# Selecting from crystals of space group P4_32_12 by minimum direct gap

The question is which of 9 crystals of space group P4_32_12 reaches a minimum direct gap of 1.19 eV, with a tolerance of 0.20 eV. Candidates are calculated individually with PBEsol in VASP 6.6.1. The table lists the volume per atom of each candidate, taken from earlier calculations.

| candidate | volume per atom (Å³) |
|---|---|
| CdP2 | 22.9 |
| CO2 | 7.6 |
| C | 5.6 |
| Na2Zn2O3 | 12.8 |
| Ba3Sn2 | 38.0 |
| Cu2S | 14.2 |
| ZnP2 | 19.3 |
| HgP2 | 22.6 |
| TeO2 | 14.4 |

The candidates are crystals of space group P4_32_12. For such crystals of space group P4_32_12, earlier results link a larger volume per atom with a smaller minimum direct gap in most cases. The choice relies on this link.

ZnP2 is calculated first and gives 1.47 eV. Since the value is above the target, a crystal with a larger volume per atom is chosen next. This is HgP2 (22.6 Å³), which gives 1.16 eV. This crystal meets the target, which ends the search.